Problem: at which biaxial strain in the (0001) plane does the density of Al5Co2 (P6_3/mmc) reach 4.51 g/cm³, to within 0.01 g/cm³? This is answered by calculations with EAM in LAMMPS. Calculations can only be run at the following settings: -3, -1.5, 0, +1.5 and +3 %.

The first run, at 0 %, gives 4.46 g/cm³.

The value so far is too low. Since stretching a crystal usually lowers its density, the next setting to try is -3 %, which gives 4.55 g/cm³.

A linear estimate from the last two runs puts the target near -1.7 %. We take the closest setting, -1.5 %, and obtain 4.51 g/cm³.

The result agrees with the target of 4.51 g/cm³ within the tolerance, so no further runs are needed.